Here the question is at what biaxial strain in the (0001) plane the volume per atom of Ge3Sn (P-3m1) comes to 27.59 Å³ within 0.10 Å³, and it is answered by GFN1-xTB calculations run in tblite 0.8.0. At 0, +1.5, +3 and +4.5 %, and at no other setting, runs could be performed.

The first run, at 0 %, gives 26.31 Å³. The value obtained so far is too low. Since stretching a crystal usually gives it more volume, the next run uses +1.5 %, which gives 26.80 Å³.

A straight line through the last two runs reaches the target at about +3.9 %. The nearest available setting is +4.5 %, which gives 27.96 Å³. The linear estimate based on the last two runs is about +3.5 %. Running at the nearest available setting, +3 %, yields 27.35 Å³. Between the adjacent settings +3 % and +4.5 % the results enclose 27.59 Å³ without either lying within the tolerance. A linear estimate between them gives about +3.6 %. The closest of the computed results is 27.35 Å³, obtained for +3 %.